We have 8 crystals that contain gallium and want the one whose minimum direct gap is 1.474 eV, give or take 0.100 eV. Using PBE0 in VASP, we compute the minimum direct gap candidate by candidate. For the structures, we relied on a prior relaxation with PBEsol. For each candidate we already know the mean atomic mass, shown in the table below.

```
candidate,structure,mean atomic mass (u)
Al2GaIn2As5,R3m,73
GaInN2,P3m1,53
Ga5Sb2As3,Cm,82
Sc2GaInO6,P-3m1,37
GaInB2N4,Cm,33
GaInO3,R3c,47
Ga2InBiO6,R3,56
Sc2AlGaO6,P-6m2,28
```

For crystals that contain gallium, earlier results suggest a simple rule: a higher mean atomic mass mostly means a smaller minimum direct gap. We follow it here.

The first candidate, Sc2AlGaO6, comes out at 5.941 eV.

The value is too high. Going to a higher mean atomic mass, the next candidate is Ga5Sb2As3 at 82 u, giving 1.541 eV.

Close enough to 1.474 eV. This crystal is the one we were after.